Identifying, among crystals that contain antimony, a crystal with a given volume per atom

The question is which of 8 crystals that contain antimony has a volume per atom of 14.38 Å³, within 0.60 Å³. The volume per atom is calculated with PBE in VASP 6.6.1, one candidate at a time.

The mean atomic mass of each candidate is already known and is listed in the following table.

| candidate | structure | mean atomic mass (u) |
|---|---|---|
| ZnSb2C | I-42d | 80.2 |
| MgSnSb2 | P3m1 | 96.6 |
| Al2Ga3Sb3 | P3m1 | 78.6 |
| SrMgTa3Sb | P2/m | 129.4 |
| SbAsN2 | P4/mmm | 56.2 |
| InSbO2 | Pma2 | 67.1 |
| Zn2SbO3 | P-4m2 | 50.1 |
| SbSe3 | I4/mmm | 89.7 |

For crystals that contain antimony, earlier calculations indicate that the volume per atom is mostly larger where the mean atomic mass is higher. The search made use of this.

The first candidate is InSbO2, whose volume per atom comes out as 21.35 Å³. Too high a value calls for a lower mean atomic mass, so Zn2SbO3, with 50.1 u, follows and gives 14.03 Å³. Its result meets the target of 14.38 Å³ within the tolerance, which identifies it as the crystal sought.